Which of 10 crystals that contain platinum has a maximum atomic spin moment of 1.93 μB, within 0.09 μB? To find out, I calculated the maximum atomic spin moment with PBE in Quantum ESPRESSO for one candidate after another. Here are the candidates with their mean nearest-neighbour distance, as found in earlier calculations:

```
candidate   structure  mean nearest-neighbour distance (Å)
Al2CoPt        P4/mmm                                2.546
Co21Pt2B6       Fm-3m                                2.119
Mn2FePt9       P4/mmm                                2.759
Fe2PdPt          P4mm                                2.620
TiAlCoPt         Pmmm                                2.623
FeNiPdPt         Pmmm                                2.659
FePt2Ir       Heusler                                2.685
FeCo3Ni3Pt       P4mm                                2.515
FeNiPt           P3m1                                2.547
Co9PdPt2       P4/mmm                                2.584
```

For crystals that contain platinum, the earlier data suggest a pattern: the mean nearest-neighbour distance and the maximum atomic spin moment mostly rise together. So when I needed a larger maximum atomic spin moment, I looked at candidates with a larger mean nearest-neighbour distance.

I calculated FeNiPdPt first. The result was 3.24 μB.

The value lies above the target, so I went on to Al2CoPt, whose mean nearest-neighbour distance is smaller (2.546 Å). It gave 0.80 μB.

Following a straight line through the last two results leads to a mean nearest-neighbour distance of about 2.598 Å. I ran Co9PdPt2, the nearest remaining candidate at 2.584 Å, and obtained 1.91 μB.

That matches the target of 1.93 μB within the tolerance, which makes this crystal the one sought. The search took three runs.